### Adjusting the biaxial strain in the (0001) plane until Ta3SnS6 (P6_3/mcm) has the wanted volume per atom

The task is to find the biaxial strain in the (0001) plane at which Ta3SnS6 (P6_3/mcm) has a volume per atom of 21.35 Å³, within 0.07 Å³. I use PBE calculations in VASP 6.6.1 for it. I can run the calculations at -3, -2, -1 and 0 % and at no other settings.

At 0 %, the first run comes out at 21.47 Å³. So far the value comes out too high. I choose −1 % next because stretching a crystal usually gives it more volume, and it gives 21.14 Å³. Although 21.35 Å³ falls between the results for the neighbouring settings −1 % and 0 %, neither of them comes within the tolerance, so the search ends without a match. Of the two, 0 % comes closest with 21.47 Å³, and interpolating linearly between them puts the target near −0.4 %.